Which crystal has a minimum direct gap of 4.372 eV, within 0.100 eV? There are 8 crystals of space group P-42m to choose from. We calculate the minimum direct gap for one at a time, with LAK in VASP. Before these calculations, the structures had been relaxed with PBEsol. The mean atomic mass is known in advance for each crystal. Here are the values.

| candidate | mean atomic mass (u) |
|---|---|
| YAlGa2N4 | 39 |
| In5CuSe8 | 91 |
| ScAlGa2N4 | 33 |
| ScAl2GaN4 | 28 |
| ScAl2InN4 | 34 |
| ZrHf3O8 | 63 |
| YAl2GaN4 | 34 |
| Ga5CuSe8 | 75 |

What do earlier results tell us? For crystals of space group P-42m, the minimum direct gap is mostly smaller when the mean atomic mass is higher. We pick candidates with this in mind.

The first candidate is YAl2GaN4. Its minimum direct gap comes out as 3.439 eV.

Too low. We move to a lower mean atomic mass and choose ScAl2GaN4 (28 u). This gives 4.335 eV.

The search ends here, since this crystal is the one we looked for.